At which biaxial strain in the (001) plane does the density of GaMo6As (Pm-3) reach 9.65 g/cm³, within 0.03 g/cm³? Calculations with PBE in VASP 6.6.1 answer this. Only a discrete set of settings can be examined here, namely -2, -1, 0, +1 and +2 %.

We begin at −1 % and obtain 9.93 g/cm³.

The value so far is too high. Since stretching a crystal usually lowers its density, the next setting lies on the side that corrects this, and it is 0 %. It gives 9.80 g/cm³.

By a linear estimate from the two latest runs the target lies at about +1.2 %, so the next run is made at +1 %, the nearest setting available. It gives 9.67 g/cm³.

That is within the tolerance, and the search stops here.

It is useful to see the whole sequence at once, and the table below gives each run in the order in which it was made.

| strain (%) | density (g/cm³) |
|---|---|
| −1 | 9.93 |
| 0 | 9.80 |
| 1 | 9.67 |